Target: a density of 12.56 g/cm³, within 0.40 g/cm³, among 15 crystals of the CsCl type. Each candidate is calculated with BLYP in the unnamed plane-wave code, one after the other.

Already known for every candidate is the mean atomic mass, listed here:

| candidate | mean atomic mass (u) |
|---|---|
| AlIr | 110 |
| PbTe | 167 |
| TiNi | 53 |
| TiPd | 77 |
| AlNi | 43 |
| NaCl | 29 |
| TiAl | 37 |
| BeNi | 34 |
| YRh | 96 |
| SrCd | 100 |
| ScAl | 36 |
| HfPd | 142 |
| OsSi | 109 |
| YHg | 145 |
| KBr | 60 |

The choice of candidate follows a trend from earlier results for crystals of the CsCl type: where the mean atomic mass is higher, the density is mostly higher as well.

First calculated is TiPd. Its density comes out as 7.67 g/cm³. To raise the result, the search moves to a higher mean atomic mass, choosing HfPd (142 u). Its result is 12.30 g/cm³. This crystal is the one that was looked for, and the search ends after two runs.